The task is to find the pressure that gives In4BrCl3 (P4/mmm) a band gap of 1.07 eV. The result may differ from the target by 0.02 eV. Each run uses optB88-vdW in SIESTA 5.4.2. The only settings that can be computed are 0, 1.5, 3 and 4.5 GPa.

The first run is at 0 GPa. It gives 1.21 eV. With the starting setting at the edge of what is available and its result above the target, the search can only proceed in one direction. It moves to 1.5 GPa, where the calculation returns 1.07 eV. This value is close enough to 1.07 eV. The search ends after two runs.